## GaAs (wurtzite): adjusting the biaxial strain in the (0001) plane to match a given strain normal to the plane

We want the biaxial strain in the (0001) plane that brings the strain normal to the plane of GaAs (wurtzite) to -0.66 %, with a tolerance of 0.09 %. To find it, we run calculations with PBE+D3(BJ) in GPAW at several settings. For this exercise, a calculation can be done at -2.4, -1.2, +1.2 and +2.4 %, but not in between or beyond these values.

Our first try is at -2.4 %, and it comes out at 1.03 %. The current value is too high, and a crystal that is stretched in a plane usually gets thinner across it. Both together point to -1.2 % as the next setting. Running it gives 0.50 %. Using a linear estimate through the last two points gives about +1.4 %. The nearest setting is +1.2 %, and there the value is -0.47 %. We moved in the right direction, just not far enough. The next run, at +2.4 %, gives -0.90 %. Settings +1.2 % and +2.4 % sit next to each other and bracket the target of -0.66 %, but both results fall outside the tolerance. So there is no setting to report, only the closest one, +1.2 %, which gives -0.47 %. Interpolating linearly between the two gives an estimate of about +1.7 %.